The biaxial strain in its plane is varied until the minimum optical phonon frequency of NbS2 (single layer) comes to 197.91 cm⁻¹, within 1.00 cm⁻¹. The runs use PBE in CP2K 2026.2. A run can be set up at 0, +1, +2 and +3 %, but not at any other setting.

A first run at +2 % gives 193.58 cm⁻¹. The value is too low. With only one run the direction is unknown, so the next run is at 0 %. It gives 206.67 cm⁻¹. By a linear estimate from the last two runs, the target lies at about +1.3 %. The next run uses the nearest setting, +1 %, and gives 200.50 cm⁻¹. No available setting meets the target. The neighbouring settings +1 % and +2 % give results on either side of 197.91 cm⁻¹, but both miss the tolerance. Closest is +1 %, at 200.50 cm⁻¹. Linear interpolation puts the target at about +1.4 %.